**Hunting for a particular surface energy among films with (10-11) faces**

Which of 11 films with (10-11) faces has a surface energy of 0.818 J/m², to within 0.070 J/m²? To find out, the surface energy is calculated for one candidate at a time with PET-OMAD-S in UPET. Here are the candidates alongside their mean nearest-neighbour distance, as found in earlier calculations.

```
candidate,crystal structure,film,mean nearest-neighbour distance (Å)
SrMg2As2(10-11),P-3m1,16.9 Å,2.746
PdIr(10-11),R-3m,4.7 Å,2.603
SnSb2Te2S2(10-11),R-3m,3.5 Å,2.659
Mo2O3(10-11),R-3c,9.7 Å,1.988
CaZn2As2(10-11),P-3m1,12.9 Å,2.552
GeSb2Te4(10-11),R-3m,11.0 Å,2.844
Mg3Cd(10-11),P6_3/mmc,14.9 Å,3.026
Pt3Te4(10-11),R-3m,6.9 Å,2.618
SiC4(10-11),R-3m,9.5 Å,1.577
Ag(10-11),R-3m,12.3 Å,2.827
In4Te3(10-11),R-3m,7.4 Å,2.958
```

Earlier results for films with (10-11) faces show that those with a larger mean nearest-neighbour distance mostly have a lower surface energy, which helps to guide the choice. We start with In4Te3(10-11), which gives 0.381 J/m². Since the value is below the target, a crystal with a smaller mean nearest-neighbour distance comes next. SrMg2As2(10-11), whose mean nearest-neighbour distance is 2.746 Å, yields 0.511 J/m². The result falls short, pointing to a crystal with a smaller mean nearest-neighbour distance. We take CaZn2As2(10-11), at 2.552 Å, and obtain 0.835 J/m². That settles it: this is the crystal that meets the target of 0.818 J/m².